The question was which of 12 crystals of space group P6_3/mmc had an elastic constant C11 of 202 GPa, within 10 GPa. The elastic constant C11 was calculated for one candidate at a time with SevenNet-0 in SevenNet. The following table lists the mean nearest-neighbour distance of every candidate, as obtained in earlier calculations.

| candidate | mean nearest-neighbour distance (Å) |
|---|---|
| Zr2CO | 2.3134 |
| Na2Se | 2.9815 |
| Mo3Sn | 2.7463 |
| Zn2In2O5 | 2.0418 |
| CrMo2N | 2.2679 |
| InNiAu | 2.6694 |
| BaGeO3 | 2.1438 |
| Na2S | 2.8481 |
| Ti3Al3C5 | 2.0547 |
| Na2Te | 3.1961 |
| AlAuSe2 | 2.4774 |
| Hf2GaC | 2.4486 |

Earlier results for crystals of space group P6_3/mmc showed that those with a larger mean nearest-neighbour distance mostly had a lower elastic constant C11, and this guided the choice of candidates.

The first candidate was BaGeO3, whose elastic constant C11 came out as 121 GPa. The result was too low, so a crystal with a smaller mean nearest-neighbour distance was taken next: Zn2In2O5, whose mean nearest-neighbour distance is 2.0418 Å. It gave 211 GPa. With this result the crystal sought was found, and no further candidates were calculated.